For TiN (rock salt), the question is which strain along [001] under uniaxial stress gives a transverse strain of -0.19 % within 0.04 %. It is answered with rSCAN calculations, run in VASP 6.6.1. Runs are possible at -2, -1, +1 and +2 %, and not at any setting in between.

At -2 %, the first run yields 0.41 %. It is known that a crystal that is stretched in one direction usually shrinks across it. As the value obtained so far is too high, the search moves to +1 %, and the result there is -0.17 %. The result lies within the tolerance, and the search stops here.